Using GPAW and RPBE+D3, we search for the biaxial strain in the (100) plane at which GaAlP2 (P-4m2) reaches a band gap of 1.347 eV within 0.020 eV. Calculations are available only at the following settings: -2.4, -1.6, -0.8 and 0 %.

Starting at -1.6 %, the calculation yields 1.529 eV. So far the value is above the target. A second point at -0.8 % gives 1.664 eV.

Next, a straight line through the two latest points suggests about -2.68 %. The nearest available choice, -2.4 %, yields 1.349 eV. Since this result is within the tolerance of the target, no further run is needed.